### A search over strain along [001] under uniaxial stress for a chosen transverse strain of NbCrS4 (Cmmm)

For NbCrS4 (Cmmm), the question was at which strain along [001] under uniaxial stress its transverse strain would equal -0.501 %, to within 0.050 %. Runs with PBEsol in GPAW 26.7.0 were made to answer it. Only the settings -2, -1, +1 and +2 % were available for the runs.

Starting at +1 %, the first result was -0.247 %.

The result up to this point had been too high. As a crystal that is stretched in one direction usually shrinks across it, +2 % lay on the side that should correct this, and it gave -0.502 %. The result lay within the tolerance of the target, so the search for -0.501 % was complete after two runs.